The goal is a mean nearest-neighbour distance of 1.876 Å for SiC (R3m), within 0.001 Å. The setting varied is the strain along [1-100] under uniaxial stress. Calculations use PBEsol in VASP 6.6.1. The available settings are limited to -1, 0, +1 and +2 %.

The starting setting is 0 %. The calculated value there is 1.886 Å.

The value so far is too high. Since stretching a crystal usually moves its atoms apart, the next setting is taken from the side this points to. That setting is −1 %. It gives 1.876 Å.

This value lies within the tolerance. The search is complete after two runs.